Which of 10 crystals that contain palladium has a shortest interatomic distance of 2.773 Å, within 0.010 Å? The shortest interatomic distance is calculated with PBEsol in the unnamed code, one candidate at a time.

The mean atomic mass of each candidate is known in advance, as the table shows:

| candidate | mean atomic mass (u) |
|---|---|
| InPd2 (Pnma) | 109.2 |
| PdGe (rock salt) | 89.5 |
| BiPd (NiAs type) | 157.7 |
| PdSb (NiAs type) | 114.1 |
| TiPd (CsCl type) | 77.1 |
| PdCl2 (fluorite) | 59.1 |
| Al3Pd2 (P-3m1) | 58.8 |
| Pd2Ge (P-62m) | 95.2 |
| Sn4Pd (Ccce) | 116.3 |
| YPd3 (Cu3Au type) | 102.0 |

Earlier results for crystals that contain palladium show a pattern. Those with a higher mean atomic mass mostly have a larger shortest interatomic distance. That helps steer the search.

Starting with InPd2, we get 2.704 Å. This is below the target. A candidate with a higher mean atomic mass should help, and Sn4Pd has one, at 116.3 u. Its result is 2.779 Å. This crystal is the one the search was looking for.